Using MACE 0.3.16 with MACE-MPA-0, I determine at which biaxial strain in the (0001) plane the volume per atom of WMo3N4 (P-6m2) is 10.2 Å³, to within 0.1 Å³. The protocol allows runs at -3, -1.5, 0, +1.5 and +3 % and at no other settings.

At +3 %, the first calculation yields 10.4 Å³. So far the value is too high. It is known that stretching a crystal usually gives it more volume. I therefore choose 0 % as the next setting and obtain 9.9 Å³.

The linear estimate from the last two runs is about +1.8 %. The closest setting is +1.5 %. It gives 10.2 Å³. The result lies within the tolerance. I end the search after three runs.